The aim was to find which of 11 point defects in crystals that contain magnesium has a maximum gap near the Fermi level of 1.7 eV to within 0.1 eV. Candidates were calculated one after another with the unnamed code at the r2SCAN level. Values of the distance to the site's neighbours are available from earlier calculations for all candidates and are collected in the following table.

| candidate | crystal structure | defect | mean distance to neighbours (Å) |
|---|---|---|---|
| MgHgS2 | Cm | Cd-doped, cell of 32 atoms | 2.540 |
| Mg3N2 | P6_3/mmc | S-doped, cell of 70 atoms | 2.337 |
| Mg2InCuS4 | I-42m | Bi-doped, cell of 32 atoms | 2.738 |
| MgBe3O4 | I-42m | Cu-doped, cell of 64 atoms | 1.914 |
| Mg2PN3 | Cmc2_1 | Na-doped, cell of 48 atoms | 2.275 |
| MgGa2SiN4 | I-42m | Cd-doped, cell of 40 atoms | 2.176 |
| MgV2O6 | Amm2 | P-doped, cell of 36 atoms | 2.146 |
| Mg2GaCuSe4 | I-42m | I-doped, cell of 40 atoms | 2.846 |
| MgIn4HgS8 | F-43m | Zn-doped, cell of 56 atoms | 2.382 |
| MgSiP2 | I-42d | Be-doped, cell of 40 atoms | 2.288 |
| Mg3Zn5O8 | Cm | Al-doped, cell of 32 atoms | 1.796 |

The choice of the next candidate was based on earlier results for point defects in crystals that contain magnesium, according to which a larger distance to the site's neighbours is mostly accompanied by a smaller maximum gap near the Fermi level.

For Zn-doped MgIn4HgS8, the first candidate, the maximum gap near the Fermi level was calculated as 1.5 eV.

A crystal with a smaller distance to the site's neighbours was required, since the result was too low. For S-doped Mg3N2, with 2.337 Å, the calculation yielded 1.7 eV.

The target is met by S-doped Mg3N2, with a value of 1.7 eV, after two runs.